Looking through crystals that contain scandium for a target Young's modulus

Here is how I searched the 12 crystals that contain scandium for one with a Young's modulus of 326.40 GPa, to within 10.00 GPa. Each Young's modulus was calculated separately with PET-OMAD-S in UPET 0.3.1.

The table below lists the formation energy of each candidate, taken from earlier calculations.

```
candidate    structure  formation energy (eV/atom)
Sc7InN8           C2/m                     -1.7998
Y3Sc2InP6         P3m1                     -1.3077
ScSbTe2S            Cm                     -0.7704
Sc2AlGaN4       P4/mmm                     -1.3095
Sc2AlInN4         P2/m                     -1.2469
Sc2Al3Ga2N7         Cm                     -1.1657
YSc6InN8          Cmmm                     -1.7481
ScH2Cl          P6/mmm                     -1.0402
Sc6AlGa3N10       Amm2                     -1.3673
ScVSi2          Pmn2_1                     -0.6641
ScSi              Cmcm                     -0.9140
Sc5GaP6         P4/mmm                     -1.2569
```

In earlier results for crystals that contain scandium, the ones with a higher formation energy mostly have a lower Young's modulus, so I picked candidates with that in mind.

The search began with ScSbTe2S, at 39.29 GPa.

To bring the value up, the next candidate needed a lower formation energy, so I took YSc6InN8 (-1.7481 eV/atom), which gave 330.40 GPa.

That makes this crystal the one being looked for, and the search stops here.